K3Ta3B2O12 (P-62m): finding the share of Ta replaced by Nb that gives a chosen band gap

Which share of Ta replaced by Nb gives K3Ta3B2O12 (P-62m) a band gap of 2.156 eV, within 0.030 eV? To find out, we ran PBE calculations in CP2K at several settings. The geometries were taken from an earlier relaxation with r2SCAN. We were able to run the calculations at 0, 33.3, 66.7 and 100 %, and at no other settings.

A first calculation at 100 % gives a value of 2.067 eV. The starting setting was at one end of the range, and the value it produced is too low. This leaves only settings on one side to try. We therefore continue with 33.3 %, which yields 2.414 eV. The values at 33.3 % and 100 % lie on opposite sides of the target, so 66.7 % is chosen next. The result is 2.210 eV. No setting among those available is within the tolerance. The results for the neighbouring settings 66.7 % and 100 % enclose the target of 2.156 eV, and the nearer one is 66.7 % with 2.210 eV. If the result varies linearly between them, the target corresponds to about 79 %.